To identify which of 8 crystals that contain tellurium reaches a density of 7.12 g/cm³ within 0.10 g/cm³, the density is calculated candidate by candidate with rev-vdW-DF2 as implemented in VASP. Each candidate's mean atomic mass, already known, is given in the table below.

```
candidate,structure,mean atomic mass (u)
WMoTe4,C2/m,132
Ge2Te5SeC,P3m1,97
W3MoTe8,P-6m2,139
Zr4Te6SeS,Pm,103
Mo2TeSe3,Imm2,93
W2TeS3,P3m1,99
CdMoTeO6,P-42_1m,48
Re2Te3Se,P2_1/m,139
```

Among crystals that contain tellurium, a higher mean atomic mass has been found in earlier results to go mostly with a higher density, and the selection was guided accordingly.

The first crystal examined is CdMoTeO6, and its density is 5.64 g/cm³. To raise the result, a crystal with a higher mean atomic mass is selected: Mo2TeSe3 (93 u). Its calculation yields 7.08 g/cm³. This crystal meets the target within the tolerance and is thus the one being looked for.